Which of the crystals that contain tantalum reaches the wanted Debye temperature

Among 12 crystals that contain tantalum, one with a Debye temperature of 552.88 K (tolerance 8.00 K) is wanted. Candidates are calculated singly with PBEsol in GPAW. The mean atomic mass is available for each candidate beforehand:

```
candidate            mean atomic mass (u)
TaFe2W (Heusler)                      119
TaCuIr2 (P4/mmm)                      157
TaSF2 (P4/mmm)                         63
Hf3TaC4 (Pm-3m)                        96
TaNbC2 (P-6m2)                         74
TaWSi2Ge2 (P4mm)                       94
K2TaSbO6 (Fm-3m)                       48
TaVC (P3m1)                            81
ScTaO4 (Cmmm)                          48
Ta2Al3Ni (P6_3/mmc)                    84
Ba2TaAlO6 (P4/mmm)                     58
TiTaIrMo (F-43m)                      129
```

Previous results for crystals that contain tantalum show mean atomic mass and Debye temperature moving in opposite directions in most cases, with a higher mean atomic mass usually paired with a lower Debye temperature. This guides the selection. The first candidate is TaCuIr2, with a Debye temperature of 365.82 K. The result is below the target. We move to a lower mean atomic mass and try TaWSi2Ge2 (94 u), which gives 514.42 K. A straight line through the last two results puts the target at a mean atomic mass of about 78 u. Of the remaining candidates, TaVC comes nearest (81 u) and gives 487.66 K. Contrary to the rule of thumb, TaVC moved the result away from the target. The mean atomic mass alone does not decide. Since the value is too low, we choose Ba2TaAlO6, whose mean atomic mass is lower at 58 u. The result is 550.42 K. This crystal matches the target of 552.88 K, and the search ends after four runs.